Screening crystals of three elements for a target basal-plane phonon-limited resistivity at 300 K

Which of 12 crystals of three elements has a basal-plane phonon-limited resistivity at 300 K within 3.0 μΩ cm of 17.5 μΩ cm? Candidates are calculated one by one with PBEsol in the unnamed code.

For each candidate, the Drude plasma energy from earlier calculations is given below.

| candidate | structure | Drude plasma energy (eV) |
|---|---|---|
| ZrMoN2 | P-6m2 | 3.39 |
| TiTaGe2 | P4mm | 5.39 |
| Mo2SiC | P-6m2 | 3.99 |
| Ti3AlRu2 | P4/mmm | 2.80 |
| LiCu2P2 | I4/mmm | 4.87 |
| Nb2MoN3 | P-6m2 | 4.01 |
| In3NiPd | P3m1 | 5.34 |
| LaRuC | P4/nmm | 3.53 |
| V2GeC | R3m | 4.30 |
| Ta2Si3Ge | P4mm | 5.52 |
| CuAuPd2 | P3m1 | 5.75 |
| TaW2N3 | P-6m2 | 6.08 |

The candidates are crystals of three elements. For such crystals of three elements, earlier results link a higher Drude plasma energy with a lower basal-plane phonon-limited resistivity at 300 K in most cases. The choice relies on this link.

1. The search starts with Ta2Si3Ge, which gives 9.5 μΩ cm.
2. The value falls short of the target, so the search moves to a lower Drude plasma energy. In3NiPd, at 5.34 eV, gives 7.3 μΩ cm.
3. Contrary to the expected trend, In3NiPd moved the value away from the target. The Drude plasma energy is therefore not the only factor, and the search goes on. Since the value is below the target, a crystal with a lower Drude plasma energy is chosen next. This is LiCu2P2 (4.87 eV), which gives 10.7 μΩ cm.
4. On a linear estimate, the target corresponds to a Drude plasma energy of about 3.93 eV. Among the candidates not yet tried, Mo2SiC is closest with 3.99 eV. Its result is 25.8 μΩ cm.
5. Joining the two most recent results by a straight line indicates a Drude plasma energy of about 4.47 eV. Among those left, V2GeC (4.30 eV) lies nearest and gives 17.7 μΩ cm.

This crystal is the one that was looked for, and the search ends here.